## A prescribed band gap for SrZrO3 (Pnma) and the strain along [010] under uniaxial stress required to reach it

It is asked at which strain along [010] under uniaxial stress the band gap of SrZrO3 (Pnma) reaches 3.67 eV, within 0.01 eV. The question is answered by calculations with rev-vdW-DF2 in CP2K 2026.2. The settings open to calculation are restricted to -1.5, -0.75, 0, +0.75 and +1.5 %.

The first run, at 0 %, gives 3.69 eV. This value is too high. Since a single run does not show in which direction to proceed, a second run is made at -1.5 %. It gives 3.73 eV. If the last two runs are joined by a straight line, the target is reached at about +0.75 %. The nearest setting that can be used is +0.75 %, where the value is 3.67 eV. The deviation from the target of 3.67 eV is within the tolerance, so the search stops here, after three runs in all.

A summary of every run described so far is provided below, with the runs listed in the order in which they were made.

| strain (%) | band gap (eV) |
|---|---|
| 0 | 3.69 |
| -1.5 | 3.73 |
| 0.75 | 3.67 |